### Screening crystals of two elements for a given band gap

Which of 15 crystals of two elements has a band gap of 4.751 eV, within 0.200 eV? The band gap is calculated with PBE+D3 in GPAW, one candidate at a time. Before these calculations, all structures had been relaxed with PBE. Already available for each candidate is its mean atomic mass, as follows.

```
candidate	mean atomic mass (u)
SnO2 (Pbcn)	50
K3P (P6_3/mmc)	37
Li3Bi (P6_3/mmc)	57
LiAg2 (CdI2 type)	74
CuSe (NiAs type)	71
GeO2 (Pbcn)	35
Ag3Sn (Pmmn)	111
In2O3 (Ia-3)	56
CuP2 (P2_1/c)	42
BeSe (P4_2/mnm)	44
Ga2O3 (C2/m)	37
CdS (wurtzite)	72
CuSe (wurtzite)	71
Si3N4 (P31c)	20
CuSe (P6_3/mmc)	71
```

The choice rests on earlier results for crystals of two elements, in which a higher mean atomic mass mostly comes with a smaller band gap.

1. CuP2 comes first. Its band gap is 0.841 eV.
2. The value falls short, so the next candidate has a lower mean atomic mass: GeO2 (35 u), giving 1.280 eV.
3. That lies below the target. Choosing a lower mean atomic mass leads to Si3N4, at 20 u, which gives 4.682 eV.

This crystal meets the target within the tolerance, which ends the search.